### Adjusting the share of Zr replaced by Ti until LiZr (P4/nmm) has the required mean nearest-neighbour distance

Which share of Zr replaced by Ti puts the mean nearest-neighbour distance of LiZr (P4/nmm) at 2.87 Å, within 0.01 Å? Calculations with PET-OMat-S in UPET settle it. Runs are only available at 0, 25, 50, 75 and 100 %.

The first run, at 50 %, gives 2.92 Å. Too high. With one point the direction is unclear, so a second run at 0 % gives 3.06 Å. A linear estimate from the last two runs points to about 68 %, so I ran the nearest setting, 75 %: 2.86 Å. 75 % does it, with 2.86 Å against the target of 2.87 Å. Total: three runs.